Search over share of Ga replaced by Al for a target lattice parameter c in Ga2InAs3 (I-4m2)

This search looks for the share of Ga replaced by Al at which Ga2InAs3 (I-4m2) has a lattice parameter c of 17.529 Å, within 0.002 Å. Each run uses PET-MAD-S 1.6 in UPET. Runs are available only at 0, 25, 50, 75 and 100 %.

At 0 %, the first run gives 17.578 Å. The starting setting was the most extreme one available. Its value exceeded the target. Settings on the far side do not exist, so the search moved the other way. With 25 %, the value is 17.568 Å. The step went the right way. It did not reach the target, so 75 % is next. It gives 17.544 Å. The result is closer but not yet there. A run further on, at 100 %, gives 17.529 Å. This value lies close enough to the target of 17.529 Å. The search is complete.